We want a crystal among 11 crystals of space group Immm that contain rhenium whose formation energy is -0.039 eV/atom to within 0.002 eV/atom. Each candidate is calculated separately with PBE in VASP.

Earlier calculations give the volume per atom of each candidate:

| candidate | volume per atom (Å³) |
|---|---|
| SmFe10Re2 | 13.3 |
| DyFe10Re2 | 13.1 |
| PrFe6Ni4Re2 | 13.3 |
| TbFe10Re2 | 13.1 |
| NdFe10Re2 | 13.4 |
| YFe10Re2 | 13.1 |
| ErFe10Re2 | 13.0 |
| HoFe10Re2 | 13.1 |
| TmFe10Re2 | 13.0 |
| CrReO4 | 10.5 |
| ReB4 | 8.5 |

Earlier results for crystals of space group Immm that contain rhenium show that those with a larger volume per atom mostly have a higher formation energy. This guides the choice.

1. The search starts with TmFe10Re2, which yields -0.049 eV/atom.
2. The last result is below the target, so DyFe10Re2 follows, whose volume per atom of 13.1 Å³ is larger. It yields -0.040 eV/atom.

That matches the target of -0.039 eV/atom, and the search among the crystals stops here.